At which pressure does the band gap of Hf3Si3N8 (Imm2) come to 2.737 eV, within 0.010 eV? I settle this with HSE06@PBE calculations in GPAW. The crystal structures were relaxed beforehand with r2SCAN. I can run the calculations only at the following settings: 0, 4, 8 and 16 GPa.

The first run, at 0 GPa, gives 2.672 eV. 8 GPa is my second choice: the first run sat at one end of the available settings and returned a value that was too low, so the remaining options all lie on one side. The run with 8 GPa gives 2.797 eV. I estimate the target at about 4.2 GPa with a straight line through the previous two runs. Running at 4 GPa, the nearest setting, I obtain 2.736 eV. The result lies within the tolerance. I end the search after three runs.